The task: among 11 crystals that contain oxygen, find one with a mean nearest-neighbour distance of 2.0966 Å, within 0.0100 Å. Each candidate is calculated in turn with r2SCAN in VASP. We already have the mean atomic mass for all candidates:

```
candidate                  mean atomic mass (u)
Lu3InO6 (Pm)                                 74
ZrHfPb2O6 (R3m)                              78
MoTeO6 (P4/mbm)                              40
NaY2FeO6 (R-3)                               35
ScInO3 (C2/m)                                42
LaAgSO (P3m1)                                74
KZnCO3F (P-6m2)                              26
Sr2CrSnO6 (Fm-3m)                            44
BaSrHfVO6 (F-43m)                            55
LaTiO3 (cubic perovskite)                    47
Zn2SiSnO6 (P2_1/c)                           37
```

Among crystals that contain oxygen, a higher mean atomic mass mostly goes with a larger mean nearest-neighbour distance. Earlier results show this. We use it to pick the next candidate.

1. First up: Lu3InO6, with a mean nearest-neighbour distance of 2.1463 Å.
2. The value is above the target. Next is LaTiO3, with a lower mean atomic mass of 47 u. It gives 2.1304 Å.
3. That is too high. So a crystal with a lower mean atomic mass comes next: Sr2CrSnO6, whose mean atomic mass is 44 u. It gives 2.1032 Å.

Close enough. This is the crystal with a result near 2.0966 Å, and no more candidates are needed.